## Volume per atom of Co3NiSi8 (Cmmm) as a function of biaxial strain in the (001) plane

Exercise: at which biaxial strain in the (001) plane does the volume per atom of Co3NiSi8 (Cmmm) reach 12.57 Å³, within 0.02 Å³? We answer this with PET-OMAD-S calculations in UPET 0.3.1. Consider only -2.4, -1.6, -0.8 and 0 %, since runs at any other setting are not possible here.

A first calculation at -1.6 % gives 12.32 Å³.

The value so far is too low. Since stretching a crystal usually gives it more volume, the next setting is 0 %. It gives 12.56 Å³. Since this agrees with the target 12.57 Å³ within the tolerance, the search stops here.